**Screening crystals of three elements for a specified density**

For 12 crystals of three elements, the aim was to find one with a density of 6.22 g/cm³, within 0.10 g/cm³. The density was obtained one candidate at a time, with HSE06+D3 in VASP 6.6.1. Known values of the mean atomic mass for all candidates are listed below.

| candidate | mean atomic mass (u) |
|---|---|
| In8Se7S (R3m) | 93.96 |
| Cu2SnCl6 (R-3) | 50.94 |
| Te6H2C7 (P-1) | 56.78 |
| Al3InSe4 (Cm) | 63.96 |
| As2Te2Se (R-3m) | 96.80 |
| AlIn3Se4 (Cm) | 85.92 |
| AlIn3Se4 (P1) | 85.92 |
| ZrMo2O8 (P-3m1) | 37.37 |
| Al2Cd2Se5 (P-3m1) | 74.85 |
| SiSbTe3 (R-3) | 106.53 |
| Ba3PbO4 (Amm2) | 85.40 |
| In2TeSe (Cm) | 109.05 |

The candidates were chosen with the help of earlier results for crystals of three elements, in which a higher mean atomic mass mostly goes together with a higher density. For Al2Cd2Se5, the first candidate, the density came out as 5.07 g/cm³. To bring the result up, As2Te2Se was taken next, as its mean atomic mass of 96.80 u is higher. It gave 6.19 g/cm³. With this value the target of 6.22 g/cm³ is reached within the tolerance, and this crystal was taken as the answer after two runs.